Using r2SCAN in VASP, candidates from 11 crystals of space group I-4 that contain selenium are calculated one after another until one has a minimum direct gap of 0.781 eV, within 0.070 eV. The mean atomic mass of each candidate is already known:

| candidate | mean atomic mass (u) |
|---|---|
| ZnIn2Se4 | 87.3 |
| ZnAlGaSe4 | 68.3 |
| Ga4SeC2S | 51.7 |
| LiSiBSe4 | 51.7 |
| Ga2CuAgSe4 | 78.3 |
| InCu2BSe4 | 71.1 |
| ZnGa2Se4 | 74.4 |
| Al2CuAuSe4 | 78.8 |
| InCdAgSiSe4 | 84.9 |
| InCuGeSe4 | 81.0 |
| Hg2GeSe4 | 112.8 |

The choice is guided by earlier results for crystals of space group I-4 that contain selenium: where the mean atomic mass is higher, the minimum direct gap is mostly smaller.

First: InCdAgSiSe4, with a minimum direct gap of 1.228 eV.

Above the target. A higher mean atomic mass is tried with ZnIn2Se4 (87.3 u), which gives 1.494 eV.

For ZnIn2Se4, the result moved away from the target. Mean atomic mass does not tell the whole story, so the search continues. Since the result is too high, the next candidate has a higher mean atomic mass. For Hg2GeSe4 (112.8 u), we obtain 0.795 eV.

The match to 0.781 eV identifies this crystal as the one sought. Three runs were made in all.